We searched for the biaxial strain in the (111) plane that brought the density of ScS (rock salt) to 3.579 g/cm³, to within 0.008 g/cm³, using PBE calculations in CP2K. Only a fixed set of settings was available for the simulations: 0, +1.5, +3 and +4.5 %.

The initial run was made at +3 % and gave 3.528 g/cm³. With the current value too low, the search drew on a basic fact: stretching a crystal usually lowers its density. Following it, the next run was made at 0 % and gave 3.631 g/cm³. Drawing a straight line through the two latest results suggested about +1.5 %. The nearest setting, +1.5 %, gave 3.580 g/cm³. That was close enough to 3.579 g/cm³, and the search ended after three runs.